The question is which of 9 crystals of two elements has an elastic constant C44 of 41.1 GPa, within 4.0 GPa. The elastic constant C44 is calculated for one candidate at a time with optB86b-vdW in VASP 6.6.1. From earlier calculations, the following values of volume per atom are available for the candidates:

\begin{tabular}{lrr}
\hline
candidate & structure & volume per atom (Å³) \\
\hline
PbS & rock salt & 26.4 \\
AlRh7 & Fm-3m & 13.7 \\
Al2Cu & antifluorite & 15.9 \\
GaSb & zinc blende & 29.2 \\
ZrGe & rock salt & 20.4 \\
YN & rock salt & 14.5 \\
Ni3Pt & Cu3Au type & 11.9 \\
ScGa3 & Cu3Au type & 17.0 \\
NbGe & rock salt & 18.2 \\
\hline
\end{tabular}

Previous calculations on crystals of two elements mostly show a lower elastic constant C44 for those with a larger volume per atom. The search was guided accordingly.

Ni3Pt is calculated first, and its elastic constant C44 comes out as 131.5 GPa. Too high a value is found, so the search moves to a larger volume per atom. For NbGe, with 18.2 Å³, 21.5 GPa is obtained. Following a straight line through the last two results, a volume per atom of about 17.1 Å³ should fit. ScGa3, with 17.0 Å³, is the nearest remaining and gives 36.4 GPa. Fitting a straight line to the last two results gives a volume per atom of about 16.6 Å³. So Al2Cu is next, at 15.9 Å³. Its result is 63.0 GPa. Search outcome: no match. According to the guiding rule and the values computed so far, the wanted crystal should have a volume per atom in the range 15.9 Å³ to 17.0 Å³. No candidate left untested falls within this range. The closest value, 36.4 GPa, was given by ScGa3.